## Which of the films that contain oxygen has the wanted band gap

Which of 11 films that contain oxygen has a band gap of 4.000 eV, within 0.100 eV? To find out, we calculate the band gap with PBEsol in VASP for one candidate after another.

Earlier calculations give the mean nearest-neighbour distance for every candidate, as shown in the following table.

| candidate | crystal structure | film | mean nearest-neighbour distance (Å) |
|---|---|---|---|
| Y2SO2(11-20) | P-3m1 | 7.5 Å | 2.28 |
| AlGaSi2O7(001) | – | 9 Å, Ga at the surface | 1.65 |
| Sm2TeO2(101) | I4/mmm | 3.8 Å | 2.35 |
| GeO2(001) | Pbcn | 4.8 Å | 1.75 |
| Bi2SeO2(101) | I4/mmm | 3.7 Å | 2.28 |
| ZnO(001) | rock salt | 12.8 Å | 2.13 |
| AlAgO2(11-20) | R-3m | 4.3 Å | 1.87 |
| AgBiTeO(100) | P4/nmm | 8.1 Å | 2.44 |
| Hf2In2O7(010) | C2/m | 4.5 Å | 1.98 |
| Sc2O3(0001) | R-3c | 4.7 Å | 1.95 |
| Ta2O5(110) | Cmmm | 11.0 Å | 1.91 |

We rely on a trend seen in earlier results for films that contain oxygen. Those with a larger mean nearest-neighbour distance mostly have a smaller band gap.

1. The first candidate is Sm2TeO2(101), whose band gap comes out at 0.000 eV.
2. Since the value falls short of the target, AlGaSi2O7(001) was taken next because of its smaller mean nearest-neighbour distance of 1.65 Å. The result is 4.012 eV.

This crystal meets the target of 4.000 eV, and the search stops after two runs.